The aim is to find, among 13 crystals of three elements, one with a longitudinal speed of sound of 6.87 km/s, within 0.20 km/s. We calculate the longitudinal speed of sound for one candidate at a time with optB86b-vdW in VASP.

Here is the volume per atom for each candidate, taken from earlier calculations.

| candidate | volume per atom (Å³) |
|---|---|
| ScAl3N4 (P-43m) | 11.5 |
| LiAl2Rh (Heusler) | 13.6 |
| Sc3AlN4 (P-43m) | 13.4 |
| In4PN3 (P-43m) | 18.0 |
| Pb2SeS (R-3m) | 27.7 |
| MgZnO2 (P3m1) | 12.0 |
| MoSiGe (P3_212) | 14.4 |
| ScAlN2 (P-4m2) | 12.4 |
| AlRu2Si (P4/mmm) | 12.9 |
| Ru3GaC (Pm-3m) | 12.8 |
| GaAgTe2 (P-4m2) | 30.8 |
| Sc2InN3 (P-3m1) | 11.8 |
| Al4PN3 (P-43m) | 12.7 |

Earlier results for crystals of three elements show that those with a larger volume per atom mostly have a lower longitudinal speed of sound. This helps decide which candidate to try next.

A first calculation for ScAl3N4 gives a longitudinal speed of sound of 9.38 km/s. Too high. We move to a larger volume per atom and try In4PN3 (18.0 Å³), which gives 5.07 km/s. A linear estimate from the last two results points to a volume per atom of about 15.3 Å³. The closest remaining candidate is MoSiGe, at 14.4 Å³, and it gives 6.85 km/s. That fits, so the search stops with this crystal.